So, for Si2GeN4 (Cc): which strain along [010] under uniaxial stress brings its minimum direct gap to 3.39 eV, to within 0.01 eV? We'll work it out with PBE+D3(BJ), using SIESTA. For the structures, we started from ones relaxed with PBE. We can only run it at -2.4, -1.6, -0.8 and 0 %, so those are the settings to pick from.

We start at −1.6 % and get 3.48 eV. We're over the target. To see which way things go, we try −2.4 %, and that gives 3.50 eV. The last change went the wrong way. On the other side, at 0 %, we get 3.38 eV. This is close enough to 3.39 eV, within the tolerance, so the search is done after three runs. For the record, interpolation between the runs puts exactly 3.39 eV at about −0.160 %.